The minimum direct gap of MgSiO3 (C2/c) as a function of strain along [001] under uniaxial stress, and where it hits the target

The aim is to find the strain along [001] under uniaxial stress at which MgSiO3 (C2/c) has a minimum direct gap of 4.69 eV, to within 0.01 eV. The runs use PBE+D3(BJ) in VASP. Structural relaxation was done beforehand, with PBE. We can only run the calculations at -2, -1, 0, +1 and +2 %.

First setting: 0 %. Result: 4.64 eV. That is too low. One run does not show which way to go, so a second run follows at +2 %. It gives 4.57 eV. A straight line through the last two runs reaches the target at about -1.4 %. The nearest available setting is -1 %, which gives 4.67 eV. A linear estimate based on the last two runs gives -1.6 %. Next is -2 %, the closest available setting, with a result of 4.69 eV. That is within the tolerance, and the search ends after four runs.